Which of 11 crystals that contain gallium has an elastic constant C11 of 205.5 GPa, within 10.0 GPa? To find out, the elastic constant C11 is calculated with PET-OMAD-S in UPET for one candidate at a time.

As a starting point, the formation energy of each candidate is taken from earlier calculations and shown in the table.

```
candidate            formation energy (eV/atom)
Ga2In2Bi2SbAs (R3m)                     −0.0107
Ga5As2PN2 (R3m)                         −0.1683
Ga3InSb3As (P3m1)                       −0.1088
Ti3V3GaGe (R3)                          −0.3189
Al2Ga4P3N3 (P3m1)                       −0.4787
Ga4SiSn3 (I-42m)                         0.0811
ScGaN2 (R-3m)                           −1.1139
Al3Ga3Sb5As (P3m1)                      −0.1384
GaInN2 (P4/nmm)                          0.0549
GaCuBTe4 (I-4)                           0.0153
Al6GaBN8 (P-42m)                        −1.2526
```

Previous results for crystals that contain gallium indicate that a higher formation energy mostly comes with a lower elastic constant C11. Candidates are chosen with this in mind.

1. Calculated first, Al6GaBN8 has an elastic constant C11 of 319.3 GPa.
2. This is too high, so a crystal with a higher formation energy comes next: ScGaN2, with −1.1139 eV/atom. It gives 424.5 GPa.
3. The result for ScGaN2 moved away from the target, against the rule of thumb, so the formation energy is evidently not all that counts. The search therefore continues. With the last value too high, Ti3V3GaGe is taken next, as its formation energy (−0.3189 eV/atom) is higher. The calculation yields 202.9 GPa.

This crystal is the one sought, and the search ends after three runs.